### Screening crystals that contain nitrogen for a chosen formation energy

This search covers 13 crystals that contain nitrogen. The target is a formation energy of 0.53 eV/atom, within 0.07 eV/atom, and each candidate gets its own MS0 run in VASP 6.6.1.

We already have the volume per atom of every candidate from earlier calculations. The table shows them.

<table>
<tr><th>candidate</th><th>volume per atom (Å³)</th></tr>
<tr><td>Hf4CN3 (Cmmm)</td><td>11.6</td></tr>
<tr><td>TaNbN2 (P-6)</td><td>11.3</td></tr>
<tr><td>Nb4CN3 (Cmmm)</td><td>10.8</td></tr>
<tr><td>Si2N2O (Cmc2_1)</td><td>11.9</td></tr>
<tr><td>SrTaNO2 (P4mm)</td><td>13.7</td></tr>
<tr><td>Hf2N2O (I4/mmm)</td><td>17.0</td></tr>
<tr><td>Si4CN3 (Cmmm)</td><td>9.1</td></tr>
<tr><td>YZrN2 (R-3m)</td><td>13.1</td></tr>
<tr><td>Zr2N2O (I4/mmm)</td><td>17.7</td></tr>
<tr><td>Zr4CN3 (Cmmm)</td><td>12.3</td></tr>
<tr><td>TaMoN2 (P-6)</td><td>11.1</td></tr>
<tr><td>Ti2N2O (Cmc2_1)</td><td>16.5</td></tr>
<tr><td>CaTaNO2 (P4mm)</td><td>13.6</td></tr>
</table>

Earlier results for crystals that contain nitrogen show that a larger volume per atom mostly goes with a lower formation energy. This guides the choice. The first candidate is Zr4CN3. Its formation energy comes out as −1.63 eV/atom. Since the result is too low, the next candidate has a smaller volume per atom: Si4CN3, at 9.1 Å³, giving 0.56 eV/atom. That is the crystal we were after. The search ends.